Finding a crystal with a target electron affinity among films with (11-20) faces

Here the search is over 10 films with (11-20) faces for an electron affinity of 3.960 eV, allowing 0.050 eV. The calculations are done one at a time with LDA in CP2K.

Here is the band gap for each candidate, taken from earlier calculations:

```
candidate	crystal structure	film	band gap (eV)
MgSnN2(11-20)	R3m	3.4 Å	1.230
ZnHgSe2(11-20)	R3m	6.2 Å	1.197
Ga2AsP(11-20)	P3m1	7.8 Å	1.471
GeSnTeSe(11-20)	R3m	8.3 Å	0.601
Zn3Cd2Se2S3(11-20)	R3m	5.9 Å	2.104
KScO2(11-20)	R-3m	6.4 Å	2.907
Al2PN(11-20)	P3m1	3.5 Å	2.643
GePbTe2(11-20)	–	8 Å, Pb at the surface	0.488
Al2CS(11-20)	R3m	6.9 Å	1.058
AlBSb2(11-20)	R3m	8.1 Å	0.416
```

For films with (11-20) faces, earlier results show that those with a larger band gap mostly have a smaller electron affinity. That helps decide which candidate to try next.

The first candidate, AlBSb2(11-20), gives 4.518 eV.

This is too high. Going to a larger band gap leads to ZnHgSe2(11-20), at 1.197 eV, which gives 4.359 eV.

The value is above the target. A crystal with a larger band gap is needed, so I took Ga2AsP(11-20) (band gap of 1.471 eV), and it gives 3.963 eV.

That is within tolerance, so this crystal is the answer to the search.